# Finding the strain along [0001] under uniaxial stress that gives WSiGe (P3_212) the wanted volume per atom

This entry searches for the strain along [0001] under uniaxial stress at which the volume per atom of WSiGe (P3_212) is 14.091 Å³, allowing 0.008 Å³. PBEsol calculations in the unnamed plane-wave code supply the values. The calculations can be set up at -1.5, -0.75, 0, +0.75 and +1.5 %, and at no other settings.

First run: at -1.5 %, the value is 14.019 Å³. So far the result is too low. It is known that stretching a crystal usually gives it more volume. That points to 0 % as the next setting, and it gives 14.096 Å³. That is close enough to the target of 14.091 Å³, and the search stops after two runs. To reach exactly 14.091 Å³, the interpolation between runs suggests about -0.097 %.